Which of 9 point defects in crystals that contain molybdenum has a change in volume per atom of 2.397 % within 0.090 %? Candidates are calculated one after the other with PET-OMat-S+D3(BJ) in UPET 0.3.1.

Values of distance to the site's neighbours for each candidate, from earlier calculations, are listed below.

\begin{tabular}{lrrr}
\hline
candidate & crystal structure & defect & mean distance to neighbours (Å) \\
\hline
MoSe2 & P6\_3/mmc & Bi-doped, +3\% biaxial strain in the (0001) plane, cell of 24 atoms & 2.81 \\
WMoTe2S2 & Cm & Sb-doped, cell of 36 atoms & 2.82 \\
WMo3Se4S4 & P3m1 & Sb-doped, cell of 36 atoms & 2.74 \\
WMo3TeS7 & P3m1 & V-doped, cell of 36 atoms & 2.50 \\
Mo4TeSe5S2 & P3m1 & 20\% Cl & 2.59 \\
MoS2 & P6\_3/mmc & Cl-doped, +1.5\% biaxial strain in the (0001) plane, cell of 24 atoms & 2.48 \\
Mo4TeSe3S4 & P3m1 & In-doped, cell of 36 atoms & 2.78 \\
Mo4SeS7 & P3m1 & In-doped, cell of 48 atoms & 2.62 \\
W3MoS8 & Pmm2 & Fe-doped, cell of 24 atoms & 2.32 \\
\hline
\end{tabular}

Among point defects in crystals that contain molybdenum, a larger distance to the site's neighbours has mostly been found together with a larger change in volume per atom in earlier results. This trend is used to select candidates.

First run: Bi-doped MoSe2, with a change in volume per atom of 1.413 %.

Below target. Next is Sb-doped WMoTe2S2, with a larger distance to the site's neighbours (2.82 Å). Result: 2.381 %.

The crystal therefore matches the target, and no further candidates are needed.